Aim: find the biaxial strain in the (0001) plane at which Ga8Te3Se5 (P3m1) has a minimum direct gap of 0.16 eV (tolerance 0.04 eV). Method: r2SCAN+D3(BJ), run in GPAW 26.7.0. Only 0, +1.5, +3 and +4.5 % can be run, and nothing else is available.

Began at 0 % and got 0.88 eV. An end setting was used first and its value is too high. Only one side is left to search, and +1.5 % comes next, with 0.57 eV. Drawing a straight line through the last two points puts the target near +3.5 %. The closest setting on offer is +3 %. Result: 0.33 eV. From a linear estimate the target lies at about +4.1 %. The run at +4.5 %, as near as is available, gives 0.15 eV. That meets the target of 0.16 eV within tolerance. No further runs needed.